I wanted to know at which share of Al replaced by Co the density of Al (fcc) reaches 6.688 g/cm³, within 0.300 g/cm³. I answered this with calculations using LDA in GPAW. I can only run the calculation at the following settings: 0, 25, 50, 75 and 100 %.

The first run, at 100 %, gives 9.643 g/cm³. The first run was at an extreme setting and gave a value that was too high. Only settings on one side of it remain, so I continued with 50 %, which gives 6.502 g/cm³. This is within the tolerance, so I ended the search here. Between the runs, an interpolation puts exactly 6.688 g/cm³ at about 53.0 %.